Among 8 crystals that contain carbon, we look for a density of 3.7 g/cm³ with a tolerance of 0.4 g/cm³. The density of each candidate is calculated with PET-OMat-S in UPET 0.3.1, one at a time. The following table shows each candidate with its known mean atomic mass.

```
candidate  structure  mean atomic mass (u)
Hf5CN4          I4/m                  96.0
Zr5Hf2CN6         Cm                  64.9
TaNb2C3         C2/c                  67.1
GePb3C2       C222_1                 119.7
ZrTa2W2C5       Imm2                  88.1
MgCN2           R-3m                  16.1
Ta2Nb2WC5       R-3m                  79.2
CrMoC2S2        P2/m                  39.3
```

Earlier results for crystals that contain carbon show that those with a higher mean atomic mass mostly have a higher density. This rule guides the choice of the next candidate. We start with TaNb2C3, which gives 9.8 g/cm³. The value exceeds the target, so a crystal with a lower mean atomic mass comes next. For CrMoC2S2, with 39.3 u, the result is 4.9 g/cm³. Too high. Following the rule of thumb, we pick MgCN2, with a lower mean atomic mass of 16.1 u. The result is 2.4 g/cm³. The search stops after three runs without a result. According to the results so far and the guiding rule, the mean atomic mass of the wanted crystal should lie between 16.1 u and 39.3 u. No candidate left untried lies within this interval. The closest value came from CrMoC2S2: 4.9 g/cm³.